# On the biaxial strain in the (10-10) plane needed for a given density in Ga2InCuO4 (P-6m2)

The question here is the biaxial strain in the (10-10) plane at which Ga2InCuO4 (P-6m2) attains a density of 6.57 g/cm³, within 0.01 g/cm³, and it is answered by calculations with PBEsol in VASP. Runs could be performed at -1.6, -0.8, 0, +0.8 and +1.6 % and at no other settings.

The search begins at 0 %, which gives 6.71 g/cm³. The value so far was too high. Since stretching a crystal usually lowers its density, the next run moved to +0.8 %, which gave 6.63 g/cm³.

On a straight line through the two latest results, the target falls at about +1.40 %, and the run at +1.6 %, the nearest available setting, gives 6.56 g/cm³. That result is within the tolerance, and no further runs were needed.